The task was to determine at which biaxial strain in the (11-20) plane AlBP2 (P3m1) has a volume per atom of 16.04 Å³ to within 0.02 Å³. I answered it with PET-OMat-S runs in UPET 0.3.1. I can only run calculations at the following settings: -1, -0.5, 0, +0.5 and +1 %.

I began with a run at 0 %, which gave 16.14 Å³. The last value was too high. Because stretching a crystal usually gives it more volume, I chose −0.5 % for the next run, and it gave 16.03 Å³. The result lies within the tolerance of the target, so no further runs are needed. I estimate by interpolation that exactly 16.04 Å³ is reached at about −0.455 %.